Here the goal is a lattice parameter a of 5.815 Å for Zn2Al3GaO8 (R-3m), within 0.030 Å, and the setting to vary is share of Al replaced by In. All runs use PBE in VASP. Keep in mind that calculations could only be done for 0, 33.3, 66.7 and 100 %.

The first run, at 66.7 %, gives 6.196 Å. To see which way to go from a value that is too high, a second run at 33.3 % is needed. It gives 6.068 Å.

Right direction, not far enough. Going further to 0 % gives 5.810 Å. That is within tolerance of the target, so the search stops here.